Using VASP with revTPSS, the minimum direct gap is calculated for one of 16 crystals that contain lithium after another, until one comes within 0.10 eV of 4.40 eV. Each crystal structure had first been relaxed with PBEsol, and these calculations build on that. Each candidate's mean atomic mass is already available, as listed here.

| candidate | structure | mean atomic mass (u) |
|---|---|---|
| Li2TaAsO6 | R3 | 37 |
| Li8HfO6 | R-3 | 22 |
| Li2NbBiO6 | R3 | 41 |
| LiNbBr6 | R-3 | 72 |
| Li2NbBiO6 | R-3 | 41 |
| Li8SnO6 | R-3 | 18 |
| Li8GeO6 | R-3 | 15 |
| LiBiO3 | R-3c | 53 |
| LiNbO3 | R3c | 30 |
| CsLiTaNbO6 | R3m | 51 |
| LiTaO3 | R-3 | 47 |
| Li2NbSbO6 | R3 | 32 |
| Li2BiSbO6 | R3 | 44 |
| Li2NbVO6 | R3 | 25 |
| Li3AgH8N4 | I-4 | 12 |
| LiInSe2 | I-42d | 70 |

Among crystals that contain lithium, a higher mean atomic mass has mostly gone with a smaller minimum direct gap in earlier results. That is a useful guide for picking the next candidate.

The first candidate is Li2NbVO6, and its minimum direct gap comes out as 2.76 eV. The value falls short, so the search turns to Li8GeO6, whose mean atomic mass is lower at 15 u. Its result is 4.39 eV. The result falls within the tolerance, so this crystal is the answer and no more candidates need checking.